# Screening crystals with the cubic perovskite structure that contain oxygen for a specified lattice parameter a

Out of 11 crystals with the cubic perovskite structure that contain oxygen, I looked for one with a lattice parameter a of 3.681 Å, within 0.020 Å. Each candidate was calculated in turn using r2SCAN+rVV10 in the unnamed plane-wave code. For each candidate, the known mean atomic mass is shown in the table below.

| candidate | mean atomic mass (u) |
|---|---|
| AlInO3 | 38.0 |
| SnPbO3 | 74.8 |
| NbPbO3 | 69.6 |
| PbTiO3 | 60.6 |
| AlGaO3 | 28.9 |
| PbZrO3 | 69.3 |
| TiSnO3 | 42.9 |
| SrPbO3 | 68.6 |
| YAlO3 | 32.8 |
| SrTaO3 | 63.3 |
| HfPbO3 | 86.7 |

In earlier results for crystals with the cubic perovskite structure that contain oxygen, the mean atomic mass and the lattice parameter a mostly rise together, with a higher mean atomic mass going with a larger lattice parameter a, and this guided the choice. The calculation for SrTaO3, the first candidate, gives 4.021 Å. The value is above the target, so the next candidate has a lower mean atomic mass. This is AlGaO3 (28.9 u), which gives 3.615 Å. The last two results give a linear estimate of about 34.5 u for the mean atomic mass. Among those left, YAlO3 comes nearest at 32.8 u, and its result is 3.673 Å. As this falls within the tolerance, this crystal is the one sought, and no further crystals were examined.